## Matching a wanted minimum direct gap within crystals of three elements

The aim is to find, among 12 crystals of three elements, one with a minimum direct gap of 0.692 eV to within 0.080 eV. Each candidate is calculated in turn with PW91 in GPAW 26.7.0. All crystals entered the calculations in structures previously relaxed with PBE. The known mean atomic mass of all candidates is listed in the following table.

\begin{tabular}{lrr}
\hline
candidate & structure & mean atomic mass (u) \\
\hline
Na2ZnO2 & P2\_1/c & 29 \\
RbHO & Cmcm & 34 \\
Li2ZnO2 & P2\_1/c & 22 \\
SnCO4 & Cc & 32 \\
Hf2In2O7 & C2/m & 64 \\
ZnCd2Te3 & P3m1 & 112 \\
Cd3SeS2 & P3m1 & 80 \\
Ga6As5P & P3m1 & 69 \\
HfSnS4 & Pc & 71 \\
Al6SbAs5 & P3m1 & 55 \\
CsNa2S3 & Amm2 & 46 \\
SnSiO4 & R-3m & 35 \\
\hline
\end{tabular}

For crystals of three elements, earlier results link a higher mean atomic mass to a smaller minimum direct gap in most cases. Candidates are picked with this in mind.

We begin with Na2ZnO2, which gives 1.487 eV.

Too high. The next choice is Al6SbAs5, whose mean atomic mass of 55 u is higher, and its result is 0.646 eV.

The result is close enough to 0.692 eV, and this crystal completes the search.